## The elastic constant C12 of crystals that contain tellurium: looking for a target value

The question in this section is which of 10 crystals that contain tellurium has an elastic constant C12 of 17.28 GPa, to within 0.70 GPa. The elastic constant C12 was calculated one candidate at a time with PET-OMAD-S in UPET. Values of the mean nearest-neighbour distance from earlier calculations are available for all the candidates and are listed in the table.

| candidate | mean nearest-neighbour distance (Å) |
|---|---|
| Zn7CdTe2S6 (P3m1) | 2.37 |
| CaCu2SiTe4 (I-42m) | 2.61 |
| GeSn4Te5 (I4) | 2.99 |
| Zn2CdHgTe4 (R3m) | 2.69 |
| Zn4HgTe5 (R3m) | 2.65 |
| Hg4Te2SeS (P3m1) | 2.68 |
| InCuTe2 (P3m1) | 2.63 |
| BeTe (wurtzite) | 2.43 |
| CdHg3TeS3 (P3m1) | 2.56 |
| Cd4Te2SeS (R3m) | 2.65 |

The choice of candidates was guided by earlier results for crystals that contain tellurium, in which a larger mean nearest-neighbour distance is mostly accompanied by a lower elastic constant C12.

The search started with Zn7CdTe2S6, giving an elastic constant C12 of 47.98 GPa.

As this is too high, a crystal with a larger mean nearest-neighbour distance was needed, and GeSn4Te5, at 2.99 Å, gives 17.75 GPa.

This is within the tolerance, so this crystal is the one that was being looked for.